Tuning the band gap of HgTe (zinc blende) through the share of Hg replaced by Cd

The aim is to find the share of Hg replaced by Cd at which the band gap of HgTe (zinc blende) equals 0.25 eV to within 0.07 eV. I use HSE06 calculations carried out with PySCF 2.15.1. Before these calculations, I relaxed the crystal structures with a different method, PBEsol. I could only run calculations at 0, 25, 50, 75 and 100 %, so the answer is restricted to these settings.

My first run, at 75 %, gives 0.98 eV. The value lies above the target. With only one point I cannot tell the direction, so I try 50 % next and obtain 0.60 eV. A straight line through the last two runs reaches the target at about 27 %. The nearest available setting is 25 %, which gives 0.26 eV. This is close enough to 0.25 eV to meet the tolerance, and I stopped there.